The aim was to find the biaxial strain in the (11-20) plane at which GaAlP2 (R3m) has a density of 3.34 g/cm³, to within 0.01 g/cm³, using PET-MAD-S 1.6 calculations in UPET 0.3.1. The available runs are restricted to -2.25, -1.5, -0.75 and 0 %, and intermediate settings were not computed.

A first calculation at 0 % yields 3.23 g/cm³. The value so far is too low, and since stretching a crystal usually lowers its density, the next run moved to −0.75 %, which gave 3.27 g/cm³. A straight line through the last two runs reaches the target at about −2.06 %. The nearest available setting is −2.25 %, which gives 3.34 g/cm³. That is close enough to the target, 3.34 g/cm³, and the search stops here after three runs.